It is to be determined at which strain along [010] under uniaxial stress the effective hole mass of Pt2Sn2SeS7 (Cm) is 0.689 mₑ, with a tolerance of 0.006 mₑ. PBE calculations in SIESTA are used for this. For this question, results can be obtained at -3, -2, -1 and 0 % only.

A first run was made at −1 %, giving 0.732 mₑ.

The result is too high. Since one run does not show which way to go, a second run was made at −3 %, giving 0.669 mₑ.

The linear estimate based on the last two runs is about −2.4 %. Since −2 % is the nearest available setting, it was chosen, giving 0.701 mₑ.

The search is concluded without a suitable setting being found. The target, 0.689 mₑ, falls between the results for −3 % and −2 %, but both lie outside the tolerance. The best result is 0.701 mₑ, obtained with −2 %, and the target would be reached at about −2.4 % by linear interpolation.